### Finding the biaxial strain in the (11-20) plane that gives Cr2O3 (R-3c) a chosen volume per atom

This search uses rigid-ion Morse in LAMMPS to find the biaxial strain in the (11-20) plane at which Cr2O3 (R-3c) reaches a volume per atom of 9.93 Å³ within 0.01 Å³. Only a fixed set of settings is available for the runs, namely -0.5, 0, +0.5 and +1 %.

At 0 %, the starting point, the calculation yields 9.82 Å³.

The result so far is too low. Since stretching a crystal usually gives it more volume, the next setting should lie on the side that corrects this, so we ran +0.5 %, which gave 9.87 Å³.

A straight line through the last two runs reaches the target at about +1.10 %. The nearest available setting is +1 %, which gives 9.93 Å³.

The value is within the tolerance, which completes the search after three runs.